Objective: identify which of 14 crystals of three elements has a band gap of 4.0 eV, within 0.2 eV. The band gap is calculated with LDA in GPAW, one candidate at a time. Structural relaxation was done separately, with r2SCAN, prior to these calculations.

Known mean atomic mass for all candidates:

\begin{tabular}{lrr}
\hline
candidate & structure & mean atomic mass (u) \\
\hline
Si3PbO8 & Immm & 35.0 \\
Ca2MgS3 & Cc & 33.4 \\
SiGeO4 & Pmma & 27.5 \\
In4SbAs3 & Amm2 & 100.7 \\
K3PCl6 & Fm-3m & 36.1 \\
ZnSn2O3 & C2/m & 58.5 \\
AlAgO2 & R-3m & 41.7 \\
ZrTi3Se8 & C222 & 72.2 \\
CaCdAu2 & Heusler & 136.6 \\
Hf2NbC3 & I4/mmm & 81.0 \\
Ba4Te3S & Pm-3m & 120.5 \\
AlCuO2 & P6\_3/mmc & 30.6 \\
RuWO4 & Cmmm & 58.2 \\
MgHf2O5 & Cmcm & 57.7 \\
\hline
\end{tabular}

Among crystals of three elements, mean atomic mass and band gap mostly move in opposite directions in earlier results: a higher mean atomic mass goes with a smaller band gap. The search uses this.

First run: ZrTi3Se8, giving 0.0 eV. To raise the value, a crystal with a lower mean atomic mass is taken: SiGeO4, at 27.5 u. Its result is 4.0 eV. This is the crystal sought, and the search ends.